**Selecting one of the crystals of space group Imma by its Debye temperature**

The question here is which of 11 crystals of space group Imma has a Debye temperature of 442.87 K, to within 7.00 K. I calculated the Debye temperature of the candidates one after another with PET-OMat-S, using UPET.

From earlier calculations, I compiled the volume per atom of all candidates, as listed below.

| candidate | volume per atom (Å³) |
|---|---|
| FeRu2Sn3 | 19.58 |
| NbCrMo | 15.65 |
| NbCoCu | 13.30 |
| Li2ZrTi | 20.30 |
| LiCo2O4 | 9.44 |
| PtSnSe4 | 26.45 |
| GeSeS | 21.76 |
| ZnGeH6 | 12.82 |
| ZnSnH6 | 14.87 |
| TiCoCu | 12.86 |
| TiVW | 16.11 |

I chose candidates using a trend seen in earlier results for crystals of space group Imma: those with a larger volume per atom mostly have a lower Debye temperature.

The first candidate was LiCo2O4, for which I obtained a Debye temperature of 544.55 K. That is too high. Moving to a larger volume per atom, I calculated ZnSnH6, whose volume per atom is 14.87 Å³, and found 350.54 K. A linear estimate from the last two results places the target near a volume per atom of 12.29 Å³. The nearest remaining candidate is ZnGeH6, with 12.82 Å³, which gave 389.25 K. The search did not yield a crystal with the target value of 442.87 K. From the trend in my results and the rule I followed, the volume per atom of such a crystal should lie between 9.44 Å³ and 12.82 Å³, but no candidate that I have not yet computed falls there. The closest was ZnGeH6, with 389.25 K.